Search for the share of V replaced by W at which Ti3V2Si3 (P6_3/mcm) reaches a target lattice parameter a

At which share of V replaced by W does the lattice parameter a of Ti3V2Si3 (P6_3/mcm) reach 7.3512 Å, within 0.0040 Å? Calculations with PET-MAD-S 1.6 in UPET answer this. The available settings are limited to 0, 25, 50, 75 and 100 %.

A first run at 75 % yields 7.3646 Å. This is too high, and one run does not show which way to go. A second run at 100 % gives 7.3786 Å. Taking the last two runs as a straight line, the target falls at about 51 %. The closest setting available, 50 %, yields 7.3500 Å. That is close enough to the target, so the search stops here.